# Finding the strain along [010] under uniaxial stress that gives GaPO4 (C222_1) a chosen volume per atom

For GaPO4 (C222_1), we look for the strain along [010] under uniaxial stress at which the volume per atom comes to 14.20 Å³, within 0.01 Å³. Each run is a calculation with PBEsol in the unnamed code. Calculations are available only at the following settings: -1.6, -0.8, 0, +0.8 and +1.6 %.

Our starting point is 0 %, which gives 14.26 Å³.

The value so far is too high. Since stretching a crystal usually gives it more volume, the next setting should lie on the side this indicates, so we try -0.8 %. It gives 14.20 Å³.

With this, the target of 14.20 Å³ is met within the tolerance, and the search is complete.